Among 9 crystals of space group Pm-3m, we look for one whose elastic constant C44 comes to 53.0 GPa, with a tolerance of 3.0 GPa. We compute the elastic constant C44 candidate by candidate, using PBEsol in VASP 6.6.1. Each candidate's mean nearest-neighbour distance is known from earlier calculations. The values are as follows.

```json
[
  {"candidate": "Sc3ZnC", "mean nearest-neighbour distance (Å)": 2.416},
  {"candidate": "NbV3C4", "mean nearest-neighbour distance (Å)": 2.111},
  {"candidate": "Y3MgO", "mean nearest-neighbour distance (Å)": 2.587},
  {"candidate": "La3GaN4", "mean nearest-neighbour distance (Å)": 2.553},
  {"candidate": "Sc3AlN", "mean nearest-neighbour distance (Å)": 2.369},
  {"candidate": "La3PbC", "mean nearest-neighbour distance (Å)": 2.798},
  {"candidate": "VO", "mean nearest-neighbour distance (Å)": 1.939},
  {"candidate": "Ca3BiN", "mean nearest-neighbour distance (Å)": 2.626},
  {"candidate": "Sr4SeS3", "mean nearest-neighbour distance (Å)": 3.018}
]
```

To choose the next candidate, I rely on earlier results for crystals of space group Pm-3m: those with a larger mean nearest-neighbour distance mostly have a lower elastic constant C44. Our first calculation treats La3GaN4 and gives an elastic constant C44 of 58.3 GPa. To bring the result down, we look for a crystal with a larger mean nearest-neighbour distance. Y3MgO, at 2.587 Å, gives 54.5 GPa. That is close enough to 53.0 GPa, and the search ends with this crystal.